## Screening crystals of space group P1 for a target minimum direct gap

Which of 9 crystals of space group P1 has a minimum direct gap of 1.5 eV, within 0.1 eV? To find out, we calculate the minimum direct gap for one candidate after another with HSE06@PBE in GPAW. Before these calculations, all structures were relaxed with r2SCAN. Each candidate's mean atomic mass is known in advance, as shown in the following table.

| candidate | mean atomic mass (u) |
|---|---|
| CdHg5Te6 | 156.75 |
| TaNbO5 | 50.55 |
| Al5Ga3As8 | 58.97 |
| Mg3CdSi2Ge2N8 | 31.18 |
| CdHg5Se6 | 132.43 |
| Mg3ZnSi2Sn2O12 | 31.19 |
| Al3In5N8 | 47.94 |
| Be4Se3S5 | 36.11 |
| Zr3HfS8 | 59.05 |

For crystals of space group P1, earlier results suggest that the mean atomic mass and the minimum direct gap mostly move in opposite directions, so those with a higher mean atomic mass tend to have a smaller minimum direct gap. This guides the choice.

The search begins with Zr3HfS8, at 2.1 eV. That is too high, so a crystal with a higher mean atomic mass is next: CdHg5Se6, whose mean atomic mass is 132.43 u. It gives 1.5 eV. This is the crystal we were looking for, so the search ends here, after two runs.